Target: a maximum zone-centre phonon frequency without LO shift of 320.46 cm⁻¹ (tolerance 1.00 cm⁻¹) for Ga3InSe2S2 (P3m1), to be reached by adjusting the pressure. Method PBE+D3(BJ), code unnamed. The available settings are 0, 1.5, 3 and 6 GPa, and runs at any other setting are not possible.

A first calculation at 3 GPa yields 336.16 cm⁻¹. The value is too high, and a single point gives no direction. A second run at 6 GPa gives 349.93 cm⁻¹. The last two results, joined by a straight line, reach the target at about -0.4 GPa. At 0 GPa, the nearest available setting, the result is 320.35 cm⁻¹. This is within the tolerance, and the search ends after three runs.